Task: among 11 crystals of four elements, find one with a band gap of 2.410 eV (tolerance 0.100 eV). Method: r2SCAN0, in VASP, one candidate per run. The geometries used here come from a relaxation with PBEsol.

Already available for all candidates is the mean atomic mass:

| candidate | structure | mean atomic mass (u) |
|---|---|---|
| KTi2AlO6 | Amm2 | 25.8 |
| K6CuAuO2 | P-6m2 | 52.7 |
| NaLaTi2O6 | P4/mmm | 35.4 |
| SrTi2SnO6 | P4/mmm | 39.8 |
| Sc2AlGaO6 | Cm | 28.3 |
| Ga3In3AsP5 | Cm | 65.3 |
| Y2ScGaN4 | P2/m | 43.6 |
| Zr2HfTiO8 | P-42m | 44.7 |
| Ca2HfSnO6 | Amm2 | 47.3 |
| Al3In2Sb2As3 | Cm | 77.9 |
| ScGa2InO6 | P3m1 | 39.5 |

Trend for crystals of four elements from earlier results: higher mean atomic mass, mostly smaller band gap. The candidates are chosen accordingly. First candidate: Zr2HfTiO8, with a band gap of 6.169 eV. The result exceeds the target. Next: Al3In2Sb2As3, whose mean atomic mass is higher (77.9 u). Result: 2.358 eV. This crystal is the one sought, and the search ends.